In this example we search 12 crystals that contain silver for one with an effective hole mass of 0.58 mₑ, within 0.05 mₑ. Each candidate's effective hole mass is calculated in turn with HSE06 in the unnamed code.

The table below lists the minimum direct gap of each candidate, taken from earlier calculations.

| candidate | structure | minimum direct gap (eV) |
|---|---|---|
| Zn2AlAgTe4 | I-42m | 1.979 |
| Ca2GaAgTe4 | I-42m | 2.201 |
| Sc3AgAs2Se2 | P-4m2 | 2.295 |
| VAg3Te4 | P-43m | 1.477 |
| CdCuAgSiS4 | I-4 | 2.150 |
| ScAgSe2 | I-42d | 2.984 |
| GaAg2BS4 | I-4 | 2.931 |
| Ag3P | ReO3 type | 1.982 |
| ScAgO2 | R-3m | 4.164 |
| NaCdAgSiS4 | I-4 | 2.932 |
| In3AgAs2Se2 | P-4m2 | 0.476 |
| AlAgS2 | P3m1 | 2.936 |

A helpful pattern from earlier results on crystals that contain silver is that a larger minimum direct gap usually comes with a larger effective hole mass. We follow it when choosing.

The first candidate is GaAg2BS4. Its effective hole mass comes out as 0.81 mₑ.

Too high. Following the rule of thumb, we move to a smaller minimum direct gap and try Sc3AgAs2Se2 (2.295 eV), which gives 1.02 mₑ.

Against the rule of thumb, Sc3AgAs2Se2 takes us further from the target. This shows that minimum direct gap is not the only thing that matters, but we continue. Since the value is too high, we look for a smaller minimum direct gap. VAg3Te4 has 1.477 eV, and its result is 0.48 mₑ.

A linear estimate from the last two results suggests a minimum direct gap of about 1.628 eV. Among those left, Zn2AlAgTe4 is nearest at 1.979 eV. Its result is 0.31 mₑ.

The result for Zn2AlAgTe4 has moved away from the target, against the rule of thumb, so minimum direct gap is not all that counts. We carry on with the search. Since the value is too low, we look for a larger minimum direct gap. CdCuAgSiS4 has 2.150 eV, and its result is 0.58 mₑ.

That is close enough to the target of 0.58 mₑ, so the search ends with this crystal.